Which of 13 crystals of space group R3m has a minimum direct gap of 2.346 eV, to within 0.100 eV? To answer this, the minimum direct gap is calculated candidate by candidate with r2SCAN, using VASP 6.6.1. The geometries entering the calculations had been obtained earlier by relaxation with PBEsol.

To guide the search, we use the mean atomic mass, which is known for each candidate and is shown below.

```
candidate	mean atomic mass (u)
ScInCd3O6	54
AlIn6As2P5	73
GaIn3P4	67
MgAlGa3CdS8	45
ScZnInO4	41
BaSrTi2O6	42
Si3SnO8	28
YAgSeO	73
ScAlN2	25
ScGaN2	36
Ge4SnTe2S3	76
Al3InAs2P2	51
ScInN2	47
```

The choice of candidate follows a trend seen in earlier results for crystals of space group R3m: where the mean atomic mass is higher, the minimum direct gap is mostly smaller. The search starts with GaIn3P4, whose minimum direct gap is calculated to be 0.936 eV. Since the result lies below the target, we turn to a crystal with a lower mean atomic mass, namely MgAlGa3CdS8 at 45 u. It gives 1.969 eV. The straight line through the last two results hits the target near 37 u in mean atomic mass. Of the crystals left, ScGaN2 is nearest, with 36 u. It comes out at 2.745 eV. By a straight line through the last two results, the target lies near a mean atomic mass of 41 u. ScZnInO4 comes closest among the rest (41 u) and gives 2.381 eV. That agrees with the target of 2.346 eV closely enough, so this is the crystal in question, and the search stops.